### Finding the biaxial strain in the (0001) plane at which KYS2 (R-3m) reaches a target maximum zone-centre phonon frequency without LO shift

The question: at which biaxial strain in the (0001) plane does the maximum zone-centre phonon frequency without LO shift of KYS2 (R-3m) reach 273 cm⁻¹, within 2 cm⁻¹? We answer it with PBE calculations in the unnamed code. Runs are possible only at -3, -1.5, 0, +1.5 and +3 %.

At -3 %, the first run gives 279 cm⁻¹. The first run used the setting at one end of the range, and its value came out too high. Only settings on one side remain, so 0 % is next. It gives 264 cm⁻¹. The linear estimate from the last two runs is about -1.8 %. We take -1.5 %, the closest available setting. The result is 272 cm⁻¹. Close enough. The search stops after three runs.